# Screening crystals of space group R3m that contain sulfur by elastic constant C13

Calculations with MACE-MPA-0 in MACE 0.3.16 are run on one candidate at a time to find which of 12 crystals of space group R3m that contain sulfur has an elastic constant C13 of 50 GPa, within 1 GPa.

The table below shows the mean nearest-neighbour distance of every candidate, as known from earlier calculations.

```
candidate    mean nearest-neighbour distance (Å)
Cd2Hg2SeS3                                2.5956
Zn4CdSeS4                                 2.3909
MgZn4SeS4                                 2.3907
YTlSeS                                    2.9104
Mg4HgSe2S3                                2.5209
GeS                                       2.5584
BaMgSO                                    2.5774
Cu5Se2S3                                  2.2860
LaTlSeS                                   3.0259
Ge4SeS7                                   2.4394
Zn3Cd2Se2S3                               2.4504
YInS2                                     2.8633
```

The choice of candidates followed a trend seen in earlier results for crystals of space group R3m that contain sulfur, where a larger mean nearest-neighbour distance mostly comes with a lower elastic constant C13.

Calculating GeS first yields an elastic constant C13 of 38 GPa. To bring the value up, the search turns to Cu5Se2S3, which has a smaller mean nearest-neighbour distance of 2.2860 Å. Its result is 51 GPa. This crystal is therefore the one the search was looking for, found after two runs.